The task: find the thickness of a film with (110) faces at which HfSiO4 (I4_1/amd) has a minimum direct gap of 4.60 eV, to within 0.03 eV. We compute with PW91 in VASP 6.6.1. We take the crystal structures from an earlier relaxation with PBEsol. The set of possible settings consists of 4.6, 7, 9.3 and 11.6 Å and nothing in between.

A first run at 9.3 Å returns 4.53 eV.

Since the value is too low and the direction unknown, we add a run at 11.6 Å. It returns 4.62 eV. This matches the target 4.60 eV within the tolerance, so no further run is needed. The search uses two runs.